The aim was an electronic permittivity of 4.96 for Al2S3 (P6_1), within 0.01, by varying the biaxial strain in the (0001) plane. Calculations used PBE in the unnamed code. Only -1, 0, +1 and +2 % are available as settings for the runs.

A first calculation at 0 % yields 4.90. The value is too low, and one run does not show which way to go. A run at +2 % gives 4.80. From a straight line through the last two results, the target lies at about −1.2 %. At −1 %, the closest setting, the value is 4.96. The result is close enough to 4.96, so no further runs were needed.